Among 9 crystals of space group P2 that contain oxygen, we look for a band gap of 0.61 eV, within 0.10 eV. Calculations with PBEsol in GPAW handle one candidate at a time. The following table shows the volume per atom of each candidate. These values come from earlier calculations.

| candidate | volume per atom (Å³) |
|---|---|
| MgTiTa2O8 | 10.968 |
| MgZrTa2O8 | 11.570 |
| MgHfTa2O8 | 11.558 |
| LaScTa2O8 | 12.647 |
| HfTi2GeO8 | 11.874 |
| Hf2TiGeO8 | 12.488 |
| SiGeCO6 | 12.326 |
| AlCuMo2O8 | 10.219 |
| AlCuW2O8 | 10.372 |

Earlier results for crystals of space group P2 that contain oxygen show a pattern. Those with a larger volume per atom mostly have a larger band gap. That helps steer the search.

The first calculation is for MgHfTa2O8. It yields 3.90 eV. This is above the target. A candidate with a smaller volume per atom should help, and AlCuMo2O8 has one, at 10.219 Å³. Its result is 0.58 eV. It lies within the tolerance, so this is the crystal that was sought. The search took two runs.